Which of 13 crystals that contain carbon has a minimum direct gap of 7.67 eV, within 0.20 eV? Calculations with r2SCAN in the unnamed plane-wave code, one candidate at a time, can find out.

Previous calculations supply the mean nearest-neighbour distance for all of the candidates, collected here.

```
candidate   structure  mean nearest-neighbour distance (Å)
Li2CO3           C2/m                               1.5398
SnAs2H5CI3       Amm2                               1.8605
Al2CO           P-6m2                               1.9899
SnC7            P-43m                               1.7138
CdCO3            R-3c                               1.4887
Si4SnC5            Cm                               1.9043
Si3CO8             P1                               1.5140
Si5GeC6          P3m1                               1.8908
CO2          P4_12_12                               1.3683
Cs2PdC2         P-3m1                               2.2363
ZrC               R3m                               2.1898
LiCuB2C2        P-3m1                               1.8493
CuCNO              Cm                               1.3698
```

For crystals that contain carbon, earlier calculations suggest that the minimum direct gap is mostly smaller when the mean nearest-neighbour distance is larger. The choice of candidates follows that trend.

1. The first candidate is Cs2PdC2, and its minimum direct gap comes out as 1.95 eV.
2. To bring the value up, a crystal with a smaller mean nearest-neighbour distance is chosen: CdCO3, at 1.4887 Å. It gives 4.40 eV.
3. Below the target, then. Next in line is CO2, chosen for its smaller mean nearest-neighbour distance of 1.3683 Å, and it gives 7.70 eV.

That matches the target of 7.67 eV, so this crystal is the one sought.